**Fermi velocity across crystals of space group P4mm**

Goal: find, among 8 crystals of space group P4mm, a crystal whose Fermi velocity is 6.43 ×10⁵ m/s within 0.30 ×10⁵ m/s. Calculations use PBE+D3(BJ) in Quantum ESPRESSO 7.5, one candidate at a time.

Previous calculations give these mean nearest-neighbour distances for the candidates.

```
candidate,mean nearest-neighbour distance (Å)
GaHgO2,2.07
AuSbSe2,2.64
HgBiO2,2.29
AuBiO2,2.31
GaAuO2,2.07
CuBiO2,2.12
GaInO2,2.05
CuSbSe2,2.54
```

Guiding the choice: in earlier results for crystals of space group P4mm, those with a larger mean nearest-neighbour distance mostly had a higher Fermi velocity.

For AuSbSe2, the first candidate, the calculated Fermi velocity is 9.42 ×10⁵ m/s. Above target, so the next pick is AuBiO2, whose mean nearest-neighbour distance, 2.31 Å, is smaller. Result: 6.23 ×10⁵ m/s. This is the crystal we were looking for, so the search stops here.